# Search among crystals that contain tantalum for a crystal with a prescribed effective hole mass

It was to be determined which of 11 crystals that contain tantalum has an effective hole mass of 2.4 mₑ within 0.1 mₑ. Candidates were calculated one after the other using VASP at the PBE level. The table below gives the minimum direct gap of each candidate, as obtained in earlier calculations.

| candidate | minimum direct gap (eV) |
|---|---|
| NaLiTaNbSe6 (R3) | 0.696 |
| Ta3Al3N8 (R-3m) | 1.594 |
| TaAg2SbO6 (R-3) | 1.702 |
| LaTaO4 (P2/c) | 4.132 |
| Na2TaNbSe6 (R3) | 0.783 |
| TaAgS3 (R3c) | 1.055 |
| ScTaSi2O8 (I-4m2) | 3.811 |
| Ba2LaTaO6 (R-3) | 3.753 |
| K6TaNbSe16 (C2) | 0.723 |
| NaLiTa2O6 (R32) | 3.022 |
| Ba2TaGaO6 (P4/mmm) | 1.792 |

The selection is guided by earlier results for crystals that contain tantalum, in which a larger minimum direct gap mostly went with a larger effective hole mass. For TaAgS3, calculated first, the result was 0.9 mₑ. Since the last result was too low, a candidate with a larger minimum direct gap was taken. For ScTaSi2O8 (3.811 eV), 2.6 mₑ was obtained. Drawing a straight line through the previous two results pointed to a minimum direct gap of about 3.487 eV. Among those left, Ba2LaTaO6 (3.753 eV) was closest. Its result was 2.6 mₑ. The value exceeds the target. Accordingly, NaLiTa2O6, whose minimum direct gap is smaller at 3.022 eV, was calculated next and yielded 2.4 mₑ. This crystal is therefore the one that was sought, and the search is ended.